**Solution: the strain along [0001] under uniaxial stress needed for a given transverse strain of BaSi2 (CdI2 type)**

The task is to find the strain along [0001] under uniaxial stress at which BaSi2 (CdI2 type) has a transverse strain of 0.3 %, to within 0.1 %. The transverse strain is calculated with PBEsol in GPAW. Calculations can only be carried out at the following settings: -2.4, -1.2, +1.2 and +2.4 %.

At -2.4 %, the first calculation gives 0.6 %. It is known that a crystal that is stretched in one direction usually shrinks across it. Since the value so far is too high, this points the search toward +1.2 %, and that setting gives -0.2 %. A linear estimate based on the last two runs gives about -1.0 %. Running at the nearest setting, -1.2 %, yields 0.3 %. That result is close enough to 0.3 %, and the search stops after three runs.

Here are all the runs in the sequence in which they were done.

```
strain (%)  transverse strain (%)
-2.4                          0.6
1.2                          -0.2
-1.2                          0.3
```